# Locating the biaxial strain in the (0001) plane that yields the required density in CdZnS2 (P3m1)

This entry records a search for the biaxial strain in the (0001) plane that brings the density of CdZnS2 (P3m1) to 4.568 g/cm³, with a tolerance of 0.006 g/cm³. Each run uses PBEsol in VASP 6.6.1. The settings open to calculation are limited to -0.5, 0, +0.5 and +1 %.

The first run, at +0.5 %, gives 4.553 g/cm³. At this stage the result is too low. It is known that stretching a crystal usually lowers its density, so the search moved to 0 %, which gave 4.581 g/cm³. The target of 4.568 g/cm³ falls between the results of two adjacent settings, 0 % and +0.5 %, and no available setting lies between these. Neither result is within the tolerance. The best available is 0 %, giving 4.581 g/cm³, and a straight-line estimate places the target near +0.23 %.